## The strain along [001] under uniaxial stress required for a given uniaxial stress of InH2F (P4/mmm)

For InH2F (P4/mmm), the strain along [001] under uniaxial stress is sought at which the uniaxial stress equals −1.971 GPa, within 0.400 GPa. Calculations with r2SCAN, carried out in VASP 6.6.1, provide the answer. Only the settings -1.5, -0.75, +0.75 and +1.5 % are accessible to calculation.

The initial run is made at −1.5 %. It gives −3.832 GPa. The next run uses +0.75 % and gives 1.747 GPa. This setting was chosen because the value so far was too low, and more stretching needs more tensile stress. A linear estimate from the last two results places the target near −0.75 %. The run is therefore made at −0.75 %, the closest setting available, and yields −1.845 GPa. It agrees with the target of −1.971 GPa within the tolerance, which concludes the search.